Search among crystals that contain aluminium by effective electron mass

Among 16 crystals that contain aluminium, a crystal with an effective electron mass of 0.446 mₑ within 0.030 mₑ is sought. The effective electron mass is calculated for one candidate at a time, with PBEsol in GPAW. Values of band gap from earlier calculations are available for all candidates. They are given below.

\begin{tabular}{lrr}
\hline
candidate & structure & band gap (eV) \\
\hline
AlGa4As5 & Imm2 & 0.7 \\
AlInSe2 & Pmn2\_1 & 0.9 \\
Al3Ga3In2As8 & C2 & 0.5 \\
AlB2N3 & Cmc2\_1 & 4.8 \\
ScAl3O6 & R3 & 5.2 \\
Na2AlBSe4 & I-4 & 2.5 \\
Al2InAs2P & I-4m2 & 1.2 \\
SrAlGeH & P3m1 & 0.5 \\
LaScAl2O6 & P4/mmm & 2.0 \\
AlGaInAs3 & Pc & 0.5 \\
AlBN2 & P-4m2 & 2.9 \\
LiAl2AgTe4 & I-4 & 1.8 \\
Al2GeSe & I-42d & 1.1 \\
Al3GaAg4Te4Se4 & C2 & 0.7 \\
ScAlGaInSe6 & R3 & 0.8 \\
Sc2AlGa4InAs8 & Pm & 0.5 \\
\hline
\end{tabular}

Among crystals that contain aluminium, a larger band gap has mostly gone with a larger effective electron mass in earlier results. The choice of candidate is guided by this.

A value of 0.094 mₑ is calculated for the first candidate, Al3GaAg4Te4Se4. With the result too low, LiAl2AgTe4 is calculated next, as its band gap of 1.8 eV is larger. The value obtained is 0.166 mₑ. As the last value lies below the target, Na2AlBSe4, with a larger band gap of 2.5 eV, follows. It yields 0.218 mₑ. A larger band gap is sought because the last value is too low. The candidate AlBN2 (2.9 eV) is taken and gives 0.431 mₑ. This is the crystal that was looked for. The search is concluded after four runs.